A crystal is sought among 15 crystals that contain arsenic whose transverse speed of sound lies within 0.10 km/s of 2.98 km/s. The candidates are calculated in turn with PET-MAD-S 1.6, run in UPET.

For all candidates the mean atomic mass is known in advance:

```
candidate,structure,mean atomic mass (u)
Cs2AgAsCl6,Fm-3m,66.1
Ga2InAsN2,Cm,59.5
B8Sb3As2P3,P3m1,43.4
Ga6AsN5,P31m,46.9
AlGa4InAs6,C222,72.5
Al3InSb2AsP,Pmm2,68.1
B5SbAsP3,R3m,34.4
NaMgAs,P4/nmm,40.7
KSr2AsBr2,P-6m2,74.8
Ga3In2As3N2,C2,69.2
In5As3P2,Imm2,86.1
GaIn6As5N2,R3m,82.9
Ga6As5N,P31m,67.2
Al2Ga3As3N2,Imm2,51.6
In3SbAsP,Imm2,95.4
```

For crystals that contain arsenic, earlier results suggest that a higher mean atomic mass usually comes with a lower transverse speed of sound, so the choice follows that trend.

The search begins with AlGa4InAs6, and the result is 2.71 km/s.

The result is below the target. The next candidate should have a lower mean atomic mass, and Al3InSb2AsP (mean atomic mass 68.1 u) gives 2.68 km/s.

Against the rule of thumb, Al3InSb2AsP lies further from the target than the previous candidate. Factors other than the mean atomic mass also play a part. The search continues. Since the value falls short of the target, we turn to a crystal with a lower mean atomic mass, Cs2AgAsCl6 (66.1 u). Its result is 1.87 km/s.

The result for Cs2AgAsCl6 does not follow the rule of thumb, since it is further from the target. The mean atomic mass is only part of the picture, and the search goes on. Since the value falls short of the target, we turn to a crystal with a lower mean atomic mass, Ga6AsN5 (46.9 u). Its result is 3.83 km/s.

A linear estimate places the target near a mean atomic mass of 55.2 u. The next candidate is Al2Ga3As3N2 (51.6 u), the closest of those remaining, with a result of 3.43 km/s.

Linear estimate from the last two results: the target should lie at a mean atomic mass near 56.9 u. The closest remaining candidate is Ga2InAsN2, with 59.5 u. Its result is 3.03 km/s.

The search ends here after six runs: this crystal meets the target.